Our task is to find, among 11 crystals that contain tantalum, a crystal whose formation energy is -2.217 eV/atom, within 0.100 eV/atom. Each candidate is calculated in turn with r2SCAN, using VASP.

The following table gives the mean atomic mass of all candidates, known before the search begins.

| candidate | structure | mean atomic mass (u) |
|---|---|---|
| Ta2SiGe | Pmc2_1 | 115.65 |
| YTaO4 | P2_1/c | 55.64 |
| Ta4Cu3 | P6/mmm | 130.63 |
| Ti3TaW4 | Cmmm | 132.49 |
| TaS4 | P4/mcc | 61.84 |
| KNaTaNbO6 | Pmmm | 43.19 |
| TaNbAg2O6 | R3 | 58.56 |
| Ta5B6 | Cmmm | 88.15 |
| Ta3W4Mo | Pm | 171.77 |
| HfTaNb2C4 | R3m | 74.16 |
| Ta8CN7 | Pm | 97.35 |

Earlier results for crystals that contain tantalum show that those with a higher mean atomic mass mostly have a higher formation energy. We use this to guide the choice.

We begin with TaS4, for which the calculation gives -0.634 eV/atom. Too high, then, and so the next candidate should have a lower mean atomic mass. We take KNaTaNbO6 (43.19 u) and find -2.859 eV/atom. By a straight-line estimate, we want a mean atomic mass of about 48.57 u. The remaining candidate closest to this is YTaO4, at 55.64 u, and it gives -3.525 eV/atom. Here the rule of thumb fails: the result for YTaO4 moved away from the target. The mean atomic mass alone does not fix the outcome, and we keep searching. We fall short of the target, so the next candidate is TaNbAg2O6, with a higher mean atomic mass of 58.56 u. Its result is -2.188 eV/atom. The search is finished, since this crystal comes close enough to -2.217 eV/atom. It took four runs.